The question is at which biaxial strain in the (001) plane the in-plane stress of TiTa5C6 (C2/m) reaches 9.68 GPa, within 2.00 GPa. Calculations with PBEsol in VASP answer it. Calculations are available only at -3, -1.5, +1.5 and +3 %.

At -1.5 %, the first run gives -10.19 GPa. The last value was too low. It is known that more stretching needs more tensile stress. We therefore try +1.5 %. With this setting the result is 9.23 GPa. The result lies within the tolerance. The search took two runs in total.